# Searching crystals that contain indium for a target Young's modulus

Sought: a crystal among 11 crystals that contain indium with a Young's modulus of 63 GPa, to within 5 GPa. Calculations use PET-OMat-S in UPET 0.3.1, one candidate after another. Each candidate's mean nearest-neighbour distance is known from earlier calculations and appears in the following table.

```
candidate    structure  mean nearest-neighbour distance (Å)
In4Sb2AsP        P-42m                               2.6982
Al5InAs5P           Cm                               2.4553
BaSrIn4Sb4       P-3m1                               3.0060
AlInAg2Te4         I-4                               2.7235
AlIn3Bi2Sb2         Cm                               2.8202
GaIn5N6             Pm                               2.1097
AlGa3InSb5          Pm                               2.7072
In2SbP           P-4m2                               2.6845
YIn3C3        P6_3/mmc                               2.3353
In3AgAs2Te2      P-4m2                               2.7306
Al2GaInNi4        Pmmm                               2.5096
```

Earlier results for crystals that contain indium link mean nearest-neighbour distance and Young's modulus: where the mean nearest-neighbour distance is larger, the Young's modulus is mostly lower. This rule guides the search.

Calculated first, AlIn3Bi2Sb2 gives a Young's modulus of 44 GPa.

Too low, so the search moves to a smaller mean nearest-neighbour distance. AlInAg2Te4, at 2.7235 Å, gives 39 GPa.

AlInAg2Te4 goes the wrong way, which shows that mean nearest-neighbour distance is not all that matters. The search continues from here. Since the value is too low, In2SbP follows, with its smaller mean nearest-neighbour distance of 2.6845 Å. The result is 61 GPa.

This crystal meets the target within the tolerance, which ends the search.